# Determining the strain along [111] under uniaxial stress needed for a given uniaxial stress of ZnO (zinc blende)

The task is to find the strain along [111] under uniaxial stress at which ZnO (zinc blende) has a uniaxial stress of -3.467 GPa, allowing a deviation of 0.500 GPa. To do so, we perform calculations with PBEsol in VASP. In the present case, a calculation can be run at -3, -1.5, +1.5 and +3 % only.

We begin at +1.5 % and obtain 2.541 GPa.

The value so far is too high. We know that more stretching needs more tensile stress, so the next setting to try is -3 %. It gives -4.772 GPa.

A linear estimate from the last two runs places the target near -2.2 %. The closest setting we can use is -1.5 %, and there the result is -2.476 GPa.

The search ends without a setting that meets the tolerance. The target of -3.467 GPa lies between the results for -3 % and -1.5 %, which are neighbouring settings, but neither result is close enough. The closer of the two is -1.5 %, with -2.476 GPa. A straight line between the two results reaches the target at about -2.1 %.